Worked exercise: setting the density of Si7C9 (Pmm2) through the pressure

We wanted to find the pressure at which the density of Si7C9 (Pmm2) came to 2.42 g/cm³, within 0.01 g/cm³, and answered this with r2SCAN+rVV10 calculations in the unnamed code. Calculations were limited to the settings 0, 0.5, 1, 1.5 and 2 GPa.

At 0 GPa, the first calculation gave 2.38 g/cm³. Given a value that was too low, and given that pressure raises the density, the search moved to 0.5 GPa. The calculation returned 2.42 g/cm³. This fell within the tolerance, so the search was complete after two runs.